Biaxial strain in the (111) plane as a means of setting the density of AlSb (zinc blende)

Calculations with PBE+D3(BJ), run in SIESTA, are used to locate the biaxial strain in the (111) plane at which the density of AlSb (zinc blende) comes to 4.048 g/cm³, with a tolerance of 0.010 g/cm³. Calculations are available at -1.2, 0, +1.2 and +2.4 % and at no other settings.

We begin at 0 %, where the calculation yields 4.192 g/cm³.
The value so far is too high. Since stretching a crystal usually lowers its density, the next setting is +1.2 %, which gives 4.120 g/cm³.
According to a straight line through the two most recent results, the target lies at about +2.4 %. Since the nearest setting available is +2.4 %, the next run is made there and gives 4.048 g/cm³.
With this result inside the tolerance, the search stops here, having taken three runs.